Search over biaxial strain in the (0001) plane for a target volume per atom in Al2GaN3 (P3m1)

This section determines the biaxial strain in the (0001) plane at which Al2GaN3 (P3m1) has a volume per atom of 10.685 Å³, within 0.010 Å³, using PBEsol in VASP. At present, runs can be set up at -0.5, 0, +0.5 and +1 % only.

A first run at 0 % results in 10.763 Å³. Because stretching a crystal usually gives it more volume, a value that is too high calls for a move toward −0.5 %. The run there gives 10.685 Å³. Since the result falls within the tolerance of the target, the search ends.